I want to know at what thickness of a film with (0001) faces the electron affinity of SiO2 (P3_221) comes to 4.73 eV, within 0.01 eV, and I determine this from PBEsol calculations run in the unnamed code. Runs are available only at 5.4, 9.1, 12.7 and 16.3 Å.

My first setting was 16.3 Å, which gives 4.57 eV. I began at one end of the available settings. The value was too low, so the only settings left to try were on one side, and I continued with 12.7 Å. It gave 4.60 eV. That step went the right way but not far enough, so I moved on to 9.1 Å. It gives 4.67 eV. Since the change went the right way but fell short, the next setting is 5.4 Å, further along. Result: 4.74 eV. That meets the target within tolerance. I ended the search after four runs.